**A search over the strain along [0001] under uniaxial stress for a target density of SiGe (P-3m1)**

The task is to find the strain along [0001] under uniaxial stress that brings the density of SiGe (P-3m1) to 3.860 g/cm³, within 0.005 g/cm³. Each run is a calculation with r2SCAN in GPAW. Runs are possible at 0, +1.2, +2.4 and +3.6 %, and at no other setting.

The first run, at 0 %, gives 3.897 g/cm³.

The current value is too high. We recall that stretching a crystal usually lowers its density. This points to +1.2 % as the next setting, and the calculation gives 3.862 g/cm³. That value falls within the tolerance, and the search stops here.